This brief records a search among 14 crystals of space group C2/m for an electronic permittivity of 6.331 (tolerance 0.200). Each candidate is calculated in turn with the unnamed code at the r2SCAN level.

Earlier calculations provide the band gap for every candidate, as given in the following table.

```
candidate   band gap (eV)
Sc2S3                1.44
Ba2TaBiO6            2.84
La2YCu3O6            2.80
AlGaHgSe2            1.83
Y2Si2S7              1.85
BaC2                 2.44
TaZnCdN3             1.59
MgTa2O6              5.02
YNbO4                3.84
Ga2O3                3.02
Ta2ZnCd3N6           1.43
CaMg2Hg3O6           2.56
Pb2SO5               3.61
Mg2TiGeO6            2.68
```

The selection is guided by a trend seen in earlier results for crystals of space group C2/m: those with a larger band gap tend to have a lower electronic permittivity.

Calculation begins with TaZnCdN3, which gives 9.778.

Since the value exceeds the target, the next candidate has a larger band gap. This is Ga2O3 (3.02 eV), which yields 3.773.

A straight line through the last two results puts the target at a band gap of about 2.41 eV. Of the remaining candidates, BaC2 comes closest (2.44 eV), and it gives 3.372.

For BaC2, the result departs from the target despite the trend, which indicates that factors other than band gap play a part. The search goes on. Being too low, the last result points to a smaller band gap. AlGaHgSe2, with 1.83 eV, is calculated next and gives 6.359.

This crystal therefore meets the requirement, and the search concludes after four runs.